We look for the pressure that brings the volume per atom of SiC (P3m1) to 10.17 Å³ (tolerance 0.02 Å³), calculating with CHGNet 0.3.0 in the chgnet package. Only a fixed set of settings can be run here: 0, 2.5, 5 and 7.5 GPa.

The search begins at 0 GPa, with a result of 10.50 Å³. The value so far is too high. Since pressure lowers the volume per atom, the next setting to try is 2.5 GPa. It gives 10.36 Å³.

Drawing a straight line through the last two results gives roughly 5.9 GPa. The nearest setting we can use is 5 GPa, and it gives 10.25 Å³. The last two runs, joined by a straight line, point to about 6.8 GPa. So the next run is at 7.5 GPa, the nearest setting available, and it gives 10.17 Å³. That matches 10.17 Å³ within the tolerance, so no more runs are needed.